**Selection by volume per atom within a set of crystals of space group Fm-3m that contain hydrogen**

The question is which of 12 crystals of space group Fm-3m that contain hydrogen has a volume per atom of 5.29 Å³, within 0.70 Å³. The volume per atom is calculated one candidate at a time with PBE in VASP 6.6.1. For every candidate, the mean atomic mass is known in advance. It is listed below.

```
candidate  mean atomic mass (u)
Zn3H                      49.29
Ba3H8                     38.19
Ti8H                      42.66
CuOsH6                    32.48
Ga2H3                     28.49
K3TaH6                    30.43
Ba8H                     122.18
Cu8H                      56.60
TiIn2H6                   31.51
CuH3                      16.64
Ti2H7                     11.42
ZrPb2H6                   56.85
```

Within crystals of space group Fm-3m that contain hydrogen, the mean atomic masses and volumes per atom from earlier results mostly rise together. A higher mean atomic mass thus points to a larger volume per atom. This guides which candidate is tried next.

The calculation for Ga2H3 comes first. It yields 11.19 Å³.

This is too high. A crystal with a lower mean atomic mass is next: CuH3, with 16.64 u. It gives 5.35 Å³.

This is the crystal that was looked for. No further candidates need to be checked.